For SiGe2Pb (P-4m2), the biaxial strain in the (001) plane was sought at which the volume per atom equalled 25.69 Å³ to within 0.03 Å³. The runs used r2SCAN in VASP 6.6.1. Calculations could be carried out only at -1, -0.5, 0, +0.5 and +1 %.

The search began at −0.5 %, which gave 25.82 Å³.

At this point the result was too high. It is known that stretching a crystal usually gives it more volume. The search therefore moved to −1 %, which gave 25.67 Å³.

This value was accepted as within the tolerance, which ended the search.

Between the runs made, the value of exactly 25.69 Å³ corresponded to about −0.933 %.